Which of the crystals of three elements has the effective electron mass we want

Among 12 crystals of three elements, which one has an effective electron mass of 1.589 mₑ, within 0.020 mₑ? We calculate the effective electron mass one candidate at a time with LDA in PySCF 2.15.1. The starting point is a set of structures relaxed with PBEsol, a different method from the one behind these results. Here is the minimum direct gap for each candidate, taken from earlier calculations:

```
candidate,structure,minimum direct gap (eV)
K3AuO,Pm-3m,0.461
Al4As3P,Pmm2,1.376
AlBN2,P-4m2,2.992
ZrGeO4,Cmmm,1.164
BaHF,half-Heusler,3.648
Al4Sb3As,P-4m2,0.945
SrTiO3,cubic perovskite,2.131
YAlN2,P-4m2,2.102
Li3BiSe3,R3c,2.292
CsSrI3,cubic perovskite,3.566
B2SbP,P-4m2,0.738
Cd4Te3Se,P-43m,0.431
```

We lean on earlier results for crystals of three elements here, which show that those with a larger minimum direct gap mostly also have a larger effective electron mass.

We start with Al4As3P, and its effective electron mass comes out as 0.299 mₑ.

We're below the target, so we pick BaHF, whose minimum direct gap of 3.648 eV is larger. That gives 1.584 mₑ.

That settles it: this crystal is the one we were looking for.